### Searching films that contain magnesium for a given ionisation energy

Calculations with HSE06+D3(BJ), run in VASP, are made one candidate at a time to find which of 8 films that contain magnesium reaches an ionisation energy of 3.5 eV, within 0.1 eV. Structural relaxation was done beforehand, with PBEsol.

Earlier calculations give the band gap for every candidate, as shown in the table.

```
candidate       crystal structure                     film  band gap (eV)
MgF2(001)                  rutile                   10.7 Å            8.1
MgZn3SeS3(010)                 Cm                    9.7 Å            3.7
MgSnO2(010)                P2_1/m                    5.3 Å            2.3
MgO(11-20)               wurtzite                    5.0 Å            4.2
Mg2Ge(111)           antifluorite                   11.0 Å            1.0
MgGeN2(11-20)                P3m1                    9.6 Å            2.0
Mg4TeSe3(010)                  Cm                    4.3 Å            3.9
MgZn2O3(10-10)                  –  10 Å, Zn at the surface            1.1
```

Earlier results for films that contain magnesium show that those with a larger band gap mostly have a higher ionisation energy. This guides the choice of candidates.

1. For MgO(11-20), the first candidate, the calculated ionisation energy is 6.5 eV.
2. The result lies above the target. The next candidate therefore has a smaller band gap: MgZn2O3(10-10), at 1.1 eV, which gives 6.0 eV.
3. Too high. A smaller band gap should help, so Mg2Ge(111) (1.0 eV) comes next and yields 3.5 eV.

This is the crystal that was sought, and no further candidates need to be checked.